# Crystals that contain nickel: search for a given mean nearest-neighbour distance

The question was which of 9 crystals that contain nickel has a mean nearest-neighbour distance of 2.521 Å, within 0.010 Å. We calculated the mean nearest-neighbour distance for one candidate at a time with PET-OMat-S in UPET 0.3.1. We used the known mean atomic mass of the candidates, listed here.

| candidate | structure | mean atomic mass (u) |
|---|---|---|
| InNi3Au3Sn | Pmm2 | 125.1 |
| CoNiSi2 | Pmn2_1 | 43.4 |
| Mn3Ni8Pt | P4/mmm | 69.1 |
| Lu3YNi4Sb4 | P-43m | 111.3 |
| NiPtRu3Si5 | P4mm | 69.7 |
| YNi2B2C | I4/mmm | 40.0 |
| MnCoNi6 | R-3m | 58.3 |
| NdNi2Ge2 | I4/mmm | 81.4 |
| CoNiAs2 | Pmma | 66.9 |

Among crystals that contain nickel, a higher mean atomic mass had mostly gone with a larger mean nearest-neighbour distance in earlier results, and we chose candidates accordingly.

We started with YNi2B2C, which gave 1.859 Å. Since the result was too low, we chose Lu3YNi4Sb4, with a higher mean atomic mass (111.3 u). Its result was 2.711 Å. Since the result was too high, we chose NdNi2Ge2, with a lower mean atomic mass (81.4 u). Its result was 2.542 Å. The last two results, on a straight line, pointed to a mean atomic mass of about 77.7 u. Among those left, NiPtRu3Si5 (69.7 u) was nearest. Its result was 2.524 Å. This crystal met 2.521 Å, which ended the search after four runs.